# A wanted effective hole mass among single layers

Question: which of 12 single layers reaches an effective hole mass of 0.705 mₑ, within 0.020 mₑ? I answer it one calculation at a time, with LDA in VASP. Each candidate's minimum direct gap, taken from earlier calculations, is shown below.

| candidate | minimum direct gap (eV) |
|---|---|
| MoSe2 | 1.6 |
| ZnCd3Br8 | 3.3 |
| BN | 4.6 |
| Ge2Bi2Se5 | 0.7 |
| In4TeSe2S | 1.4 |
| ZnCd3Cl8 | 4.0 |
| PtSnSeS3 | 1.6 |
| ZnCd3I8 | 2.2 |
| GeS | 1.4 |
| Hf3TeSeS4 | 1.2 |
| Sc2GeTe4 | 1.0 |
| WO2 | 1.9 |

I rely on a trend seen in earlier results for single layers: a larger minimum direct gap usually means a larger effective hole mass. First candidate: ZnCd3Br8. Result: 0.814 mₑ. That is above the target. Next is WO2, with a smaller minimum direct gap of 1.9 eV. Result: 0.753 mₑ. A straight line through the last two results puts the target at a minimum direct gap of about 0.8 eV. Of those left, Ge2Bi2Se5 comes nearest, at 0.7 eV. It gives 0.718 mₑ. That matches 0.705 mₑ, so the search ends here.